**Determination of the share of Te replaced by Se at which ZnCu2GeTe4 (I-4) attains a prescribed formation energy**

The share of Te replaced by Se at which the formation energy of ZnCu2GeTe4 (I-4) attains -0.34 eV/atom, to within 0.01 eV/atom, is to be determined. For this purpose, calculations are carried out with PBEsol using the unnamed code. The settings open to calculation are restricted to 0, 25, 50, 75 and 100 %.

The starting point is 0 %, for which -0.14 eV/atom is found. The first run was made at the outermost setting available, and the value it gave lies above the target. Only settings on one side therefore remain, and the next run is made at 25 %, which gives -0.18 eV/atom. A further step in the same direction is needed, and the run at 50 % gives -0.23 eV/atom. The direction of the last step was correct, but its size was too small. At 75 %, further along, -0.28 eV/atom is obtained. The change was in the right sense but insufficient. A run further on, at 100 %, follows and yields -0.34 eV/atom. This value lies within the tolerance of the target, so the search is concluded after five runs.